## Worked example: tuning the in-plane stress of FeCl2 (C2/m) through the biaxial strain in the (001) plane

Suppose we need FeCl2 (C2/m) with an in-plane stress of 2.488 GPa, within 0.300 GPa. Which biaxial strain in the (001) plane achieves this? Calculations with rev-vdW-DF2 in VASP will tell. Calculations are available only at the following settings: -3, -1.5, +1.5 and +3 %.

A first calculation at +1.5 % returns 1.231 GPa. So far the result is too low. We know that more stretching needs more tensile stress. Following that, the next run uses +3 % and yields 2.358 GPa. With this result inside the tolerance, the search ends after two runs.